Which of 10 crystals of two elements has a density of 12.32 g/cm³, within 0.30 g/cm³? The density is calculated with AM05 in GPAW 26.7.0, one candidate at a time. The candidates and their mean atomic masses, known in advance:

| candidate | structure | mean atomic mass (u) |
|---|---|---|
| TaRu | CsCl type | 141 |
| NbW | rock salt | 138 |
| ZrB2 | P6/mmm | 38 |
| ZnS | wurtzite | 49 |
| PtSe2 | CdI2 type | 118 |
| CsI | CsCl type | 130 |
| GaP | wurtzite | 50 |
| ZrC | zinc blende | 52 |
| AlO | CsCl type | 21 |
| NaBi | P4/mmm | 116 |

Earlier results for crystals of two elements show that those with a higher mean atomic mass mostly have a higher density. This trend guides the choice of candidates, and it applies only to crystals of two elements.

The search begins with ZrC, whose density comes out at 5.37 g/cm³.

Below target, so a higher mean atomic mass is needed. CsI, at 130 u, gives 4.38 g/cm³.

CsI goes against the expected trend and lands further from the target. The mean atomic mass alone does not decide, and the search goes on. The next candidate, TaRu, has a higher mean atomic mass of 141 u and gives 15.22 g/cm³.

A straight line through the last two results puts the target at a mean atomic mass of about 138 u. NbW comes nearest among those left (138 u) and gives 12.51 g/cm³.

With this result the crystal meets the target of 12.32 g/cm³, after four runs in all.